**A search of crystals of space group F-43m for a chosen mean nearest-neighbour distance**

A mean nearest-neighbour distance of 2.124 Å, within 0.030 Å, is sought among 11 crystals of space group F-43m. The mean nearest-neighbour distance of each candidate is obtained separately from a PBE calculation in CP2K.

What is known beforehand is the mean atomic mass of each candidate, as given below.

```
candidate   mean atomic mass (u)
TaMnAlCo                   80.45
BaSrNiWO6                  56.35
InAlSb2                    96.33
TiGaAgPd                   82.97
KNaGeF6                    27.63
TiInAgPd                   94.24
TiAlAgPd                   72.28
SrMgFeH6                   19.31
MnAl4HgSe8                 71.09
CaLaTiAlO6                 34.98
TiTaCuRu                   98.36
```

For crystals of space group F-43m, earlier calculations indicate that where the mean atomic mass is higher, the mean nearest-neighbour distance is mostly larger as well. This trend steers the search.

The crystal SrMgFeH6 comes first, and its mean nearest-neighbour distance turns out to be 1.796 Å. That is too low, so a crystal with a higher mean atomic mass is chosen next: CaLaTiAlO6, whose mean atomic mass is 34.98 u. It gives 2.067 Å. To bring the result up, a crystal with a higher mean atomic mass is needed, and BaSrNiWO6, with a mean atomic mass of 56.35 u, gives 2.131 Å. This result lies within the tolerance, and the crystal is the one sought.